The task is to find, among 12 films with (11-20) faces, one whose ionisation energy is 4.02 eV to within 0.10 eV. Each candidate is calculated in turn with r2SCAN in GPAW. Earlier calculations give the band gap of each candidate, listed in the table below.

<table>
<tr><th>candidate</th><th>crystal structure</th><th>film</th><th>band gap (eV)</th></tr>
<tr><td>CsLiS(11-20)</td><td>P6_3/mmc</td><td>4.3 Å</td><td>2.6</td></tr>
<tr><td>AlBSbN(11-20)</td><td>P3m1</td><td>6.8 Å</td><td>0.6</td></tr>
<tr><td>AlIn2SbAs2(11-20)</td><td>P3m1</td><td>4.3 Å</td><td>1.8</td></tr>
<tr><td>PbSbAsO6(11-20)</td><td>P312</td><td>10.4 Å</td><td>3.1</td></tr>
<tr><td>AlSb(11-20)</td><td>wurtzite</td><td>13.0 Å</td><td>1.4</td></tr>
<tr><td>PbClF(11-20)</td><td>P6_3/mmc</td><td>8.5 Å</td><td>4.3</td></tr>
<tr><td>SiGe(11-20)</td><td>wurtzite</td><td>3.9 Å, H-capped</td><td>3.3</td></tr>
<tr><td>InAgSe2(11-20)</td><td>P3m1</td><td>8.6 Å</td><td>1.1</td></tr>
<tr><td>AlIn2P2N(11-20)</td><td>P3m1</td><td>7.7 Å</td><td>1.2</td></tr>
<tr><td>Ga2BAs3(11-20)</td><td>P3m1</td><td>3.9 Å</td><td>2.0</td></tr>
<tr><td>KHgAs(11-20)</td><td>P6_3/mmc</td><td>6.8 Å</td><td>0.5</td></tr>
<tr><td>HgZnTe2(11-20)</td><td>R3m</td><td>4.4 Å</td><td>2.0</td></tr>
</table>

We can be guided by a trend seen before in films with (11-20) faces: those with a larger band gap mostly have a higher ionisation energy.

1. The first candidate is AlSb(11-20), and its ionisation energy comes out as 5.16 eV.
2. Since the value is too high, we look for a smaller band gap. KHgAs(11-20), at 0.5 eV, gives 4.03 eV.

This crystal meets the requirement, and we stop here after two runs.